Finding the number of layers that gives GaSe (P-6m2) a chosen minimum direct gap

For GaSe (P-6m2), the minimum direct gap should reach 2.55 eV, within 0.05 eV. The task is to find the number of layers at which this happens. Each run is an MS2 calculation in GPAW. The atomic positions and cells were relaxed with PBE+D3(BJ) beforehand. Results can be computed for 1, 2, 3 and 4 layers, but not for any other setting.

A first run is made at 3 layers. It gives 1.69 eV. This is too low. One result is not enough to tell which way to change the setting. I therefore tried 2 layers, which gives 1.97 eV.

The last step went the right way but not far enough. The next run is therefore at 1 layer, further on. It gives 2.58 eV. With 2.58 eV, the run at 1 layer is close enough to 2.55 eV. This took three runs.